Target band gap within a group of crystals that contain cadmium

Search over 13 crystals that contain cadmium for a band gap of 0.83 eV, within 0.10 eV. Method: PBEsol. Program: Quantum ESPRESSO 7.5. One candidate per run. Geometries were not relaxed here. They were taken from a relaxation with PBE.

Candidates and their known mean atomic mass:

```
candidate   structure  mean atomic mass (u)
MgAl4CdO8       F-43m                  26.6
MgZn5Cd2S8       P3m1                  52.0
CdHg3Te3S        Pmm2                 141.1
Zn3CdTe4         P3m1                 102.4
Al2CdS4           I-4                  42.1
CdNi3C          Pm-3m                  60.1
CdHgS2            R3m                  94.3
Al2CdGeO6          R3                  33.5
Cd5Te3Se2          Cm                 110.3
CdPbSeS        P6_3mc                 107.7
CdSiN2          P-6m2                  42.1
ScInCdO4          R3m                  48.0
ZnCdTeSe         P3m1                  96.1
```

For crystals that contain cadmium, earlier results indicate that the band gap is mostly smaller where the mean atomic mass is higher. The search uses this to decide which candidate to try.

1. MgZn5Cd2S8 is calculated first. It gives 1.47 eV.
2. The result is above the target. CdHgS2 has a higher mean atomic mass (94.3 u) and is tried next. It gives 0.00 eV.
3. By a straight line through the two latest results, the target lies near a mean atomic mass of 70.4 u. CdNi3C is closest among the rest, at 60.1 u, and gives 0.00 eV.

No match found. Going by the results so far and the search rule, the wanted crystal should have a mean atomic mass from 52.0 u to 60.1 u. No untried candidate has a mean atomic mass in this range. The closest result was 1.47 eV, for MgZn5Cd2S8.